This section follows a search for the biaxial strain in the (001) plane at which the mean nearest-neighbour distance of Ge2SiN4 (P2_1/m) equals 1.796 Å within 0.002 Å, using PBE in VASP 6.6.1. Runs exist for -3, -1.5, 0, +1.5 and +3 % and for no other settings, so the question has to be answered on this grid.

Our first run is at -3 %. It gives 1.769 Å. As stretching a crystal usually moves its atoms apart, and the present value is too low, the search moves towards 0 %. With this setting we obtain 1.788 Å.

A linear estimate based on the last two runs places the target at roughly +1.3 %. At +1.5 %, the closest setting we can use, the result is 1.797 Å. This is within the tolerance of the target, so the search ends here.